We ask at which thickness of a film with (100) faces the work function of IrMo (Pmma) reaches 4.805 eV, within 0.006 eV, and answer this with PBE calculations in Quantum ESPRESSO 7.5. Calculations are available only at the following settings: 6.7, 8.9, 11.1 and 13.4 Å.

At 6.7 Å, the initial run returns 4.905 eV. Starting from an end setting, the search obtained a value above the target, so only settings on the opposite side remain under consideration. Of these, 8.9 Å is taken next and gives 4.830 eV. The value approached the target but did not reach it. Moving on to 13.4 Å, the result is 4.785 eV. Since the results at 8.9 Å and 13.4 Å bracket the target, we try 11.1 Å, which lies between them, and obtain 4.806 eV. With the result now inside the tolerance, the search ends. It required four runs in all.